For Al2Ga2InAs5 (Cm), what share of As replaced by P gives a lattice parameter a of 13.2659 Å within 0.0200 Å? Calculations with PBE, done in VASP 6.6.1, will tell us. Keep in mind that the search is limited to the settings 0, 20, 60, 80 and 100 %, because runs can only be carried out at these.

To start, we try 60 %, which gives 13.3173 Å. The value is too high so far. Since one result says nothing about the direction, we try a second setting, 0 %, and obtain 13.6451 Å. Since the result moved further from the target, we switch to the other side and run at 80 %, which yields 13.2113 Å. The search ends without a setting that meets the target. The target of 13.2659 Å lies between the results for 60 % and 80 %, which are neighbouring settings, but neither result is within the tolerance. The closer of the two is 60 %, with 13.3173 Å. A straight line between the two results reaches the target at about 70 %.

For reference, all of these runs are collected in the following table, in the order they were carried out.

```
share replaced (%)	a (Å)
60	13.3173
0	13.6451
80	13.2113
```